This entry looks for the isotropic strain at which BN (rock salt) has a pressure of 82.60 GPa, within 7.00 GPa. The runs use PBEsol in the unnamed plane-wave code. The choice of setting is limited to -5.11, -3.04, +2.47 and +5.74 %.

At +2.47 %, the first result is -25.34 GPa.

So far the result is too low. Since compressing the lattice raises the pressure, the search moves to -5.11 %. The value there is 84.65 GPa.

The search ends here, after two runs. The result is within the tolerance.

The setting for exactly 82.60 GPa is about -4.97 %, by interpolation between runs.